Adjusting biaxial strain in the (0001) plane to reach a chosen mean nearest-neighbour distance in Ge2Sb4Te5Se3 (R3m)

The mean nearest-neighbour distance of Ge2Sb4Te5Se3 (R3m) should come to 2.9267 Å (tolerance 0.0010 Å). The biaxial strain in the (0001) plane is varied, and each setting is calculated with rev-vdW-DF2 in VASP 6.6.1. The available settings are 0, +0.75, +1.5 and +2.25 %, and no others can be run.

Run 1, at 0 %, yields 2.9190 Å.

Current value too low. As stretching a crystal usually moves its atoms apart, +1.5 % is the setting to try now. It gives 2.9337 Å.

The last two runs, joined by a straight line, put the target near +0.79 %. Next is +0.75 %, the nearest available, with 2.9263 Å.

This meets the target of 2.9267 Å. Search ends.